Which pressure brings Al2CuAuSe4 (I-4) to the wanted lattice parameter c

Here is how I looked for the pressure that brings the lattice parameter c of Al2CuAuSe4 (I-4) to 11.043 Å, within 0.009 Å. All runs used HSE06 in VASP 6.6.1. Only 0, 1, 2 and 4 GPa are available as settings for these runs.

First I tried 0 GPa and got 11.123 Å. With the current value too high, and given that pressure usually shortens the lattice parameters, the sensible next step was 1 GPa. It produced 11.071 Å. A linear estimate from the last two runs gives about 1.5 GPa. Running at 2 GPa, the nearest setting available, gave 11.024 Å. Neither of the adjacent settings 1 GPa and 2 GPa gets within the tolerance, although 11.043 Å lies between what they give. The best of them is 2 GPa, with 11.024 Å. By linear interpolation the target would be reached at about 1.6 GPa, which is not one of the available settings.